At which biaxial strain in the (0001) plane does the mean nearest-neighbour distance of Bi2Te3 (R-3m) reach 3.094 Å, within 0.002 Å? Calculations with PBE+D3(BJ) in the unnamed plane-wave code answer this. Calculations are available only at the following settings: -1.2, 0, +1.2 and +2.4 %.

The first run, at +1.2 %, gives 3.114 Å. So far the result is too high. It is known that stretching a crystal usually moves its atoms apart. The search therefore continues with -1.2 % and obtains 3.094 Å. The result is close enough to the target of 3.094 Å, and the search stops here.